**Screening crystals of space group P4/mmm for a target volume per atom**

In this exercise, we search 12 crystals of space group P4/mmm for one with a volume per atom of 14.4 Å³, to within 0.7 Å³. Each candidate is calculated separately with LDA in Quantum ESPRESSO 7.5. The following table gives the known mean atomic mass for each candidate.

```json
[
  {"candidate": "Ti2RuMo", "mean atomic mass (u)": 73.2},
  {"candidate": "TiAl", "mean atomic mass (u)": 37.4},
  {"candidate": "Nb3AlCu2", "mean atomic mass (u)": 72.1},
  {"candidate": "GaAlN2", "mean atomic mass (u)": 31.2},
  {"candidate": "Ba2TeSe", "mean atomic mass (u)": 120.3},
  {"candidate": "RuMoN2", "mean atomic mass (u)": 56.3},
  {"candidate": "ZrSnPb2O6", "mean atomic mass (u)": 72.0},
  {"candidate": "SrZrSeO2", "mean atomic mass (u)": 58.0},
  {"candidate": "TiSiCN", "mean atomic mass (u)": 25.5},
  {"candidate": "Li2HI", "mean atomic mass (u)": 35.4},
  {"candidate": "Mn6NiPtN2", "mean atomic mass (u)": 61.1},
  {"candidate": "Pb2SeS", "mean atomic mass (u)": 131.4}
]
```

Earlier results for crystals of space group P4/mmm show that those with a higher mean atomic mass mostly have a larger volume per atom. We use this to guide the choice.

Our first run is for Mn6NiPtN2, which gives 9.8 Å³.

The result is below the target. We therefore pick a crystal with a higher mean atomic mass, Ti2RuMo (73.2 u), and get 14.3 Å³.

We are within the tolerance now, so the search stops here with this crystal after two runs.